Which of the crystals of space group P4/mmm that contain indium has the wanted maximum zone-centre phonon frequency without LO shift

Search among 16 crystals of space group P4/mmm that contain indium for a maximum zone-centre phonon frequency without LO shift of 235.4 cm⁻¹, tolerance 20.0 cm⁻¹. Each candidate run separately with PET-OMat-S in UPET 0.3.1. Known from earlier runs: the bulk modulus of each candidate. See the table.

```
candidate  bulk modulus (GPa)
In4NiAg                 52.96
InCu2Au                108.46
In4AuPd                 56.20
InAu2Pd                122.94
GaInCo6N2              187.04
NbIn2Ni9               171.48
Y2InPdSn4               64.74
In2Co                   88.51
La2GaIn                 48.53
In4NiAu                 59.86
Mn3Zn2In                82.79
Sc3InN4                182.28
In4CuAu                 53.31
In4NiCu                 61.24
In2Rh                   85.28
Ba2TaInO6              133.41
```

Among crystals of space group P4/mmm that contain indium, earlier results link a higher bulk modulus to a higher maximum zone-centre phonon frequency without LO shift in most cases. The choice follows this.

In4NiCu first. Result: 175.1 cm⁻¹. Too low a result points to a higher bulk modulus, and Mn3Zn2In, at 82.79 GPa, is calculated next, yielding 224.8 cm⁻¹. This is the crystal we were looking for. The search ends.